Question: at which strain along [001] under uniaxial stress does the density of Ta2Nb4AsP5 (Imm2) reach 8.392 g/cm³, within 0.007 g/cm³? We answer this with PBEsol calculations in VASP. Runs can be done at 0, +1, +2 and +3 % and nowhere else. Any answer has to come from one of these settings.

At 0 %, the first calculation gives 8.444 g/cm³. The last result is too high. The relevant physics is that stretching a crystal usually lowers its density. +2 % lies on the side this suggests. Its result is 8.369 g/cm³.

From a linear estimate, the target lies at about +1.4 %. We pick +1 %, the nearest available setting, and get 8.406 g/cm³. The search ends without a match. The target, 8.392 g/cm³, falls between the results for the neighbouring settings +1 % and +2 %. Both miss it by more than the tolerance. +1 % comes closest, at 8.406 g/cm³. Interpolating linearly gives about +1.4 %.